**Finding the right biaxial strain in its plane for a chosen film height in InSbTe3 (single layer)**

The question here is which biaxial strain in its plane brings the film height of InSbTe3 (single layer) to 7.00 Å, within 0.02 Å. We answer it with SevenNet-l3i5 calculations in SevenNet. Runs are possible at -2, -1, 0, +1 and +2 %, and at no other settings.

The search opens at 0 %, with a result of 7.17 Å. The value is above the target, and it is not yet clear which way the setting should change. At +2 % the result is 7.00 Å. This is close enough to the target of 7.00 Å, and the search stops.